We look for the pressure at which Ru (hcp) has a density of 12.92 g/cm³, within 0.02 g/cm³. The runs use PBEsol in VASP 6.6.1. We can only run the calculations at 0, 3, 6 and 9 GPa.

The first run, at 0 GPa, gives 12.61 g/cm³. So far the result is too low. We know that pressure raises the density. This points to 3 GPa, which gives 12.71 g/cm³. The linear estimate is about 9.3 GPa. We use 9 GPa, the nearest setting, and obtain 12.92 g/cm³. That matches 12.92 g/cm³ within the tolerance, and the search is done.